At which pressure does the band gap of GaCuO2 (R-3m) come to 1.334 eV, within 0.020 eV? Calculations with LDA, run in SIESTA 5.4.2, are used to settle this. The geometries entering the workflow had already been relaxed using PBEsol, not the method of the property calculations. Calculations are limited to a fixed set of settings, namely 0, 5, 10, 15 and 20 GPa.

The initial run is made at 0 GPa and returns 0.981 eV. With the starting setting at the edge of what is available and its result below the target, the search can only proceed in one direction. It moves to 10 GPa, where the calculation returns 1.232 eV.

The linear estimate from the last two runs is about 14.1 GPa. Taking the nearest available setting, 15 GPa, the calculation gives 1.337 eV. This result lies within the tolerance around the target of 1.334 eV, so the search stops here after three runs.